We search 10 crystals of space group Pmmm that contain boron for a density of 8.190 g/cm³, allowing 0.200 g/cm³. The density of each candidate is computed separately with PET-OMAD-S in UPET.

We start from the mean atomic mass of each candidate, already available and shown below.

```
candidate  mean atomic mass (u)
MgTiB4                     19.2
ScTaB4                     44.9
HfNbB4                     52.4
ScHfB4                     44.4
HfAlB4                     41.5
HfTaB4                     67.1
YVB4                       30.5
MgScB4                     18.8
HfTiB4                     44.9
YZrB4                      37.2
```

In earlier results for crystals of space group Pmmm that contain boron, the mean atomic mass and the density mostly rose together, with a higher mean atomic mass matching a higher density. This informs which candidate comes next. We begin with HfTaB4, which gives 11.945 g/cm³. The result exceeds the target. We move to a lower mean atomic mass and take ScTaB4 (44.9 u), which yields 8.086 g/cm³. With this, the crystal that was looked for is found.